Finding the biaxial strain in the (001) plane that gives AlGa2As2P (C2) the mean nearest-neighbour distance we want

We run VASP 6.6.1 with PBEsol on AlGa2As2P (C2) and change the biaxial strain in the (001) plane until the mean nearest-neighbour distance lands on 2.405 Å, within 0.001 Å. Here the calculations cover 0, +0.75, +1.5 and +2.25 % and no other settings.

At 0 %, our first calculation gives 2.396 Å. Right now we are too low. Here the physics helps: stretching a crystal usually moves its atoms apart. That points us to +1.5 %, which gives 2.409 Å.

A straight line through the last two runs hits the target at about +1.04 %. The nearest setting we can use is +0.75 %, and it gives 2.402 Å. Between +0.75 % and +1.5 % there is no other setting, and the target of 2.405 Å lies between their results. Neither is within the tolerance, so we report the closer one, +0.75 %, with 2.402 Å. Linear interpolation puts the target at about +1.07 %.